Calculations with PBE+D3(BJ) in the unnamed plane-wave code, made for one candidate at a time, are used to identify which of 10 crystals that contain molybdenum has a volume per atom of 19.868 Å³, within 0.300 Å³. For all candidates, the mean atomic mass is known already, as listed here.

```
candidate	mean atomic mass (u)
W2MoSeS5 (Cm)	78
NbMo3Se8 (P-6m2)	84
Mo2Te3Se (P3m1)	109
Ta4MoS10 (Cm)	76
ZrW2MoTe8 (Pm)	131
TiReWMoS8 (Pmm2)	64
VReMo2S8 (P-6m2)	57
WMoTe4 (Cm)	132
NbMo3Te8 (Pm)	117
WMo3Se12 (P4)	89
```

Guided by earlier results for crystals that contain molybdenum, in which a higher mean atomic mass mostly came with a larger volume per atom, the search picks its candidates accordingly.

First in line is Mo2Te3Se. Its calculated volume per atom is 22.982 Å³. Since the result exceeds the target, the next candidate is WMo3Se12, with a lower mean atomic mass of 89 u. Its result is 27.343 Å³. Against expectation from the mean atomic mass, the value for WMo3Se12 lies further from the target. Other factors evidently play a part, and the search continues. A lower mean atomic mass is needed after this high result, and VReMo2S8, at 57 u, is calculated next, giving 16.981 Å³. The last two results, on a straight line, point to a mean atomic mass near 66 u. Among the candidates not yet calculated, TiReWMoS8 (64 u) lies nearest and gives 17.128 Å³. The value is below the target. Moving to a higher mean atomic mass, the search turns to NbMo3Se8 (84 u), which gives 20.060 Å³. That crystal meets the target of 19.868 Å³, and the search stops here.